For LiGeBO4 (I-4), the biaxial strain in the (110) plane is sought that brings the band gap to 4.62 eV, within 0.01 eV, using PBEsol+D3(BJ) calculations in GPAW. The geometries used here were relaxed with PBEsol in an earlier step. Only the settings -0.5, 0, +0.5 and +1 % can be computed.

At 0 %, the first run yields 4.68 eV.

This is too high, and a single run does not show which way to go. A second run at +1 % gives 4.62 eV. That result meets the target of 4.62 eV within the tolerance. The search stops after two runs.